Which of 11 films with (11-20) faces has an ionisation energy of 5.2 eV, within 0.1 eV? The ionisation energy is calculated with WC in GPAW 26.7.0, one candidate at a time. The crystal structures were relaxed beforehand with PBEsol. The following values of band gap come from earlier calculations on the candidates.

| candidate | crystal structure | film | band gap (eV) |
|---|---|---|---|
| BaCaS2(11-20) | R-3m | 8.5 Å | 2.06 |
| Al2GaP3(11-20) | P3m1 | 3.9 Å | 2.06 |
| SnPbTe2(11-20) | R-3m | 9.0 Å | 0.69 |
| Y6Sc3Al3Se4O14(11-20) | – | 8 Å, Se at the surface | 2.50 |
| Al2SbP(11-20) | R3m | 8.2 Å | 0.88 |
| AlBN2(11-20) | P3m1 | 5.7 Å | 2.37 |
| SnGeSiC(11-20) | P3m1 | 7.4 Å | 0.26 |
| Li3AgPCl(11-20) | R3m | 10.6 Å | 1.48 |
| KBrO3(11-20) | R3m | 14.8 Å | 3.87 |
| LiGaO2(11-20) | R-3m | 5.8 Å | 2.55 |
| AlBPN(11-20) | R3m | 4.7 Å | 0.43 |

The candidates are films with (11-20) faces. Earlier results for films with (11-20) faces indicate that a larger band gap mostly comes with a higher ionisation energy, and this guides which candidate is tried. BaCaS2(11-20) comes first and gives 4.2 eV. This is too low, so a crystal with a larger band gap is next: KBrO3(11-20), with 3.87 eV. It gives 6.5 eV. By linear estimate from the last two results, the target lies near a band gap of 2.85 eV. The closest remaining candidate, LiGaO2(11-20) at 2.55 eV, gives 6.0 eV. This is too high, so a crystal with a smaller band gap is next: AlBN2(11-20), with 2.37 eV. It gives 5.1 eV. This crystal is the one that was looked for. No further candidates are checked.